At which share of Se replaced by Te does the maximum zone-centre vibration frequency of Ga2SeS (single layer) come to 335.3 cm⁻¹, within 2.0 cm⁻¹? I tried to answer this with r2SCAN calculations in GPAW. Only the following settings could be computed: 0, 33.3, 66.7 and 100 %.

My first run, at 66.7 %, gives 329.7 cm⁻¹.

The result is too low, and I do not yet know which way to turn. At 33.3 %, I get 339.8 cm⁻¹.

No available setting meets the target of 335.3 cm⁻¹ within the tolerance. It sits between the results for 33.3 % and 66.7 %, which are neighbours, and the nearer one is 33.3 % at 339.8 cm⁻¹. Interpolating linearly between the two puts the target at about 48 %.